On the pressure at which Al2InP3 (P3m1) attains a set density

Sought: the pressure at which the density of Al2InP3 (P3m1) reaches 3.44 g/cm³, within 0.01 g/cm³. This is answered by calculations with MACE-MPA-0+D3(BJ) in MACE 0.3.16. Runs are restricted to the settings 0, 2, 4, 6 and 8 GPa.

A first run at 0 GPa gives 3.30 g/cm³.
The value so far is too low. Since pressure raises the density, 4 GPa was run next. It gave 3.44 g/cm³.
This is within the tolerance of the target, and the search ends.